At which share of Se replaced by Te the density of BaSe (rock salt) comes to 5.11 g/cm³, within 0.01 g/cm³, is settled here by calculations with PET-OMAD-S in UPET. Only the settings 0, 25, 50, 75 and 100 % were available for the runs.

First, 50 % is tried, giving 5.15 g/cm³.

Since the value is too high and one run alone cannot show the direction, a second run follows at 25 %, giving 5.11 g/cm³. This is within the tolerance, so the search ends here.